Our goal is a surface energy of 0.38 J/m², within 0.03 J/m², among 8 films with (11-20) faces. We compute the surface energy of one candidate after another with PBEsol in VASP 6.6.1.

From earlier calculations, each candidate has the following mean nearest-neighbour distance:

\begin{tabular}{lrrr}
\hline
candidate & crystal structure & film & mean nearest-neighbour distance (Å) \\
\hline
TiAl2Co(11-20) & R3m & 7.1 Å & 2.41 \\
K4HgP2(11-20) & R-3m & 8.4 Å & 2.82 \\
GaAgTeSe(11-20) & P3m1 & 5.8 Å & 2.51 \\
AlInSbN(11-20) & P3m1 & 5.8 Å & 2.10 \\
NaInSe2(11-20) & R-3m & 4.0 Å & 2.67 \\
BaCaF4(11-20) & R-3m & 10.3 Å & 2.37 \\
AlBAs2(11-20) & R3m & 9.2 Å & 2.15 \\
LaYO3(11-20) & P-3m1 & 3.8 Å & 2.16 \\
\hline
\end{tabular}

For films with (11-20) faces, earlier results link a larger mean nearest-neighbour distance to a lower surface energy in most cases. We let this steer the search. We begin the search with LaYO3(11-20) and obtain 1.03 J/m². Since the value lies above the target, we move to a larger mean nearest-neighbour distance and take GaAgTeSe(11-20), at 2.51 Å. It yields 0.00 J/m². A linear estimate from the last two results points to a mean nearest-neighbour distance of about 2.38 Å. We take BaCaF4(11-20), at 2.37 Å the closest remaining candidate, and obtain 0.37 J/m². This is the crystal we are looking for, so the search stops here.